For Ti4AlGeC2 (P-6m2), the biaxial strain in the (0001) plane is varied until the density comes to 4.592 g/cm³ within 0.010 g/cm³, with each run calculated by PET-OMat-S in UPET. We can run the calculations at -1.2, 0, +1.2 and +2.4 %, and at no other settings.

At 0 %, the first result is 4.767 g/cm³. At present the value is too high. Physics tells us that stretching a crystal usually lowers its density, so +2.4 % comes next. Its result is 4.591 g/cm³. Being within the tolerance, this result concludes the search. By interpolation, the value would be exactly 4.592 g/cm³ at about +2.39 %.